For Lu (hcp), we want a density of states near the Fermi level of 2.02 states/eV per atom (within 0.03 states/eV per atom) and ask which thickness of a film with (0001) faces gives it. Calculations with WC in FLEUR MaX-R8.1 were used to find out. All crystal structures come from an earlier relaxation with PBE. The runs were limited to 5.5, 10.9, 16.4 and 21.9 Å, so no other settings were available to us.

We started at 5.5 Å and got 2.70 states/eV per atom. The value from the first run, at the extreme setting, was too high. With only one direction left to go, we moved on to 16.4 Å. This run gave 2.15 states/eV per atom. We moved in the right direction, just not far enough. Going on to 21.9 Å gives 2.03 states/eV per atom. We stopped here, since this result is within the tolerance. In total the search took three runs.